The mean nearest-neighbour distance of SrS (rock salt) should come to 3.1562 Å, within 0.0080 Å. Calculations in UPET 0.3.1 with PET-OMAD-S show at which share of Sr replaced by Ba this happens. Runs are possible only at 0, 25, 75 and 100 %.

The first try uses 0 % and yields 2.9848 Å.

The opening run takes an extreme setting. Its value comes out too low, so only the settings on one side stay in play. Next is 25 %, which gives 3.0405 Å.

The linear estimate from the last two runs is about 77 %. We run at 75 %, the closest available setting, and get 3.1320 Å.

The change points the right way but falls short. We continue to 100 % and get 3.1728 Å.

75 % and 100 % sit next to each other in the list of settings. Their results enclose 3.1562 Å, but each misses it by more than the tolerance. The search stops here with 100 % as the closest, at 3.1728 Å. A straight line between the two points crosses the target near 90 %.